### Searching films with (11-20) faces for a given electron affinity

The electron affinity is to be 3.7 eV, within 0.1 eV, for one of 9 films with (11-20) faces. Candidates are calculated singly with PBEsol+D3, using SIESTA.

The candidates and their band gaps, as found in earlier calculations, are given in the table.

```
candidate        crystal structure    film  band gap (eV)
CdO(11-20)                wurtzite   9.1 Å          0.649
GaInSb2(11-20)                P3m1   4.5 Å          1.320
LaAuO2(11-20)                 R-3m   5.8 Å          2.091
Zn3Te2Se(11-20)               P3m1   4.3 Å          2.674
CdS(11-20)                wurtzite   4.1 Å          2.600
MgZnSe2(11-20)                 R3m   8.2 Å          2.487
MgGeN2(11-20)                 P3m1  11.2 Å          0.606
CdTe(11-20)               wurtzite   9.2 Å          1.882
InN(11-20)                wurtzite   9.0 Å          0.508
```

Among films with (11-20) faces, a larger band gap has mostly gone with a smaller electron affinity in earlier results, and we use this to choose.

1. The first candidate is MgZnSe2(11-20). Its electron affinity comes out at 3.5 eV.
2. Too low, so LaAuO2(11-20) is tried next, with its smaller band gap of 2.091 eV. Result: 1.5 eV.
3. The result for LaAuO2(11-20) moved away from the target, against the rule of thumb, so the band gap is not all that counts. The search continues. Since the value falls short of the target, we choose a smaller band gap: InN(11-20) (0.508 eV), which gives 4.9 eV.
4. The linear estimate for the band gap is about 1.067 eV. The nearest candidate left is GaInSb2(11-20) (1.320 eV), giving 3.7 eV.

The result agrees with the target of 3.7 eV within the tolerance, so this is the crystal sought.